### Search over biaxial strain in the (0001) plane for a chosen volume per atom of YCuO2 (R-3m)

Which biaxial strain in the (0001) plane brings the volume per atom of YCuO2 (R-3m) to 14.909 Å³, give or take 0.020 Å³? The answer comes from PET-OMAD-S+D3(BJ) calculations in UPET. At present, the runs are limited to 0, +0.8, +1.6 and +2.4 %.

The search opens with a run at 0 %, which gives 14.750 Å³. The value so far is too low. Since stretching a crystal usually gives it more volume, the next run uses +0.8 %, which gives 14.913 Å³.

With the target of 14.909 Å³ met within the tolerance, the search ends. Interpolated between the runs, +0.780 % is roughly where exactly 14.909 Å³ would be reached.